# Finding a match for a given Young's modulus in crystals that contain magnesium

Search among 12 crystals that contain magnesium for a Young's modulus of 23.1 GPa, tolerance 5.0 GPa. Method: PET-OMat-S in UPET, one candidate per run.

From earlier calculations, the mean nearest-neighbour distance of every candidate is known. It is listed below.

| candidate | mean nearest-neighbour distance (Å) |
|---|---|
| Mg6Te5S (Cm) | 2.70 |
| MgTi4NiO8 (F-43m) | 2.02 |
| Mg3NCl3 (Pm-3m) | 2.46 |
| Mg6Se5S (Cm) | 2.54 |
| Mg2Hg2SeS3 (P3m1) | 2.53 |
| Mg3ZnBe2Cd2S8 (P2) | 2.31 |
| MgHg3Te2Se2 (P3m1) | 2.76 |
| Mg2Zn4Te3S3 (P3m1) | 2.46 |
| Mg3HgTe3Se (R3m) | 2.77 |
| Mg3Bi (Cu3Au type) | 3.27 |
| LiMgSb (P6_3mc) | 2.86 |
| MgGeN2 (R-3m) | 2.10 |

In earlier results for crystals that contain magnesium, mean nearest-neighbour distance and Young's modulus mostly move in opposite directions. A larger mean nearest-neighbour distance points to a lower Young's modulus. The next candidate is picked on that basis.

Start: Mg6Te5S, with a Young's modulus of 34.2 GPa. The result is above target. We move to a larger mean nearest-neighbour distance and pick MgHg3Te2Se2 (2.76 Å). Result: 34.6 GPa. For MgHg3Te2Se2 the result moved away from the target. The mean nearest-neighbour distance is a rough guide only. We continue. Being above the target, the result points toward a larger mean nearest-neighbour distance, so we calculate Mg3HgTe3Se (2.77 Å) and find 34.1 GPa. Too high. We choose LiMgSb, with a larger mean nearest-neighbour distance of 2.86 Å. It gives 41.6 GPa. The result for LiMgSb moved away from the target, against the rule of thumb. The mean nearest-neighbour distance does not decide alone. The search continues. To bring the value down, the next choice has a larger mean nearest-neighbour distance: Mg3Bi, at 3.27 Å, giving 21.4 GPa. This crystal fits the target 23.1 GPa. The search ends here, after five runs.